# Which of the crystals that contain phosphorus has the wanted linear thermal expansion coefficient at 300 K

The target is a linear thermal expansion coefficient at 300 K of 5.75 ×10⁻⁶/K, within 0.20 ×10⁻⁶/K. There are 9 crystals that contain phosphorus to choose from. Candidates are calculated one by one, using PET-OMAD-S in UPET.

The bulk modulus of every candidate is known from earlier calculations. Here they are.

| candidate | structure | bulk modulus (GPa) |
|---|---|---|
| La4P3Te | Pm-3m | 79 |
| GaInBP3 | P3m1 | 85 |
| Y2SbP | P4/mmm | 75 |
| Sc4Sb3P | Pm-3m | 73 |
| RuP4 | P2_1/c | 149 |
| Ga4As3P | P-43m | 67 |
| B3PN2 | I-4m2 | 260 |
| Zr4PN3 | Pm-3m | 204 |
| GaP | P4_2/mnm | 74 |

The choice is guided by earlier results. In crystals that contain phosphorus, the bulk modulus and the linear thermal expansion coefficient at 300 K mostly move in opposite directions. A higher bulk modulus points to a smaller linear thermal expansion coefficient at 300 K.

The first calculation is for La4P3Te. It gives a linear thermal expansion coefficient at 300 K of 9.63 ×10⁻⁶/K. The result is above the target. A crystal with a higher bulk modulus is needed. RuP4 has a bulk modulus of 149 GPa, and it gives 5.83 ×10⁻⁶/K. The search ends here. This crystal is the one sought.